### Search among crystals with the rock-salt structure for a given elastic constant C12

The question is which of 12 crystals with the rock-salt structure reaches an elastic constant C12 of 17.75 GPa, within 3.00 GPa. Candidates are calculated one after another using r2SCAN in VASP 6.6.1. Mean nearest-neighbour distance of each candidate, from earlier calculations:

```json
[
  {"candidate": "SnSb", "mean nearest-neighbour distance (Å)": 3.07},
  {"candidate": "RbCl", "mean nearest-neighbour distance (Å)": 3.31},
  {"candidate": "MnS", "mean nearest-neighbour distance (Å)": 2.61},
  {"candidate": "ThN", "mean nearest-neighbour distance (Å)": 2.58},
  {"candidate": "KBr", "mean nearest-neighbour distance (Å)": 3.30},
  {"candidate": "HgTe", "mean nearest-neighbour distance (Å)": 3.05},
  {"candidate": "PbO", "mean nearest-neighbour distance (Å)": 2.61},
  {"candidate": "LiF", "mean nearest-neighbour distance (Å)": 1.99},
  {"candidate": "HgSe", "mean nearest-neighbour distance (Å)": 2.87},
  {"candidate": "LiCl", "mean nearest-neighbour distance (Å)": 2.55},
  {"candidate": "HgS", "mean nearest-neighbour distance (Å)": 2.76},
  {"candidate": "CdSe", "mean nearest-neighbour distance (Å)": 2.85}
]
```

Guide for the choice: in earlier results for crystals with the rock-salt structure, mean nearest-neighbour distance and elastic constant C12 mostly move in opposite directions, a larger mean nearest-neighbour distance with a lower elastic constant C12.

A first calculation for CdSe gives 45.68 GPa. That is too high, so the next candidate should have a larger mean nearest-neighbour distance: KBr, with 3.30 Å, which gives 4.60 GPa. A linear estimate from the last two results points to a mean nearest-neighbour distance near 3.16 Å. The closest remaining candidate is SnSb, at 3.07 Å, which gives 21.82 GPa. SnSb gave the closest result, 21.82 GPa. By the rule guiding the search and the results so far, the wanted crystal needs its mean nearest-neighbour distance between 3.07 Å and 3.30 Å. No untried candidate is in that window, so the search stops after three runs.